The goal is a minimum direct gap of 3.987 eV for ScInSiGeO7 (P1), within 0.004 eV. We look for the biaxial strain in the (001) plane that gives it. The runs use r2SCAN in VASP 6.6.1. There are runs at -1, -0.5, 0, +0.5 and +1 %. Those are the only settings we can use.

We start at +0.5 %. The result is 3.963 eV. Too low. With only one point, the direction is unclear. A second run at +1 % gives 3.936 eV.

Draw a straight line through the last two runs. It hits the target at about +0.06 %. The nearest setting we can use is 0 %, and it gives 3.987 eV. That result falls inside the tolerance. The search ends here, with three runs in total.